**Search over strain along [111] under uniaxial stress for a specified density of GePb (zinc blende)**

This entry records a search for the strain along [111] under uniaxial stress at which GePb (zinc blende) has a density of 7.333 g/cm³, to within 0.005 g/cm³. All runs use PET-OMAD-S in UPET. The accessible settings are limited to -1.6, -0.8, 0, +0.8 and +1.6 %, and the answer is therefore confined to these values.

Starting at 0 %, the calculation yielded 7.353 g/cm³.

The present result is too high, and because stretching a crystal usually lowers its density, the appropriate side of the range is clear. The next run, at +0.8 %, returned 7.331 g/cm³.

The target is thus met within the tolerance, and the search concludes.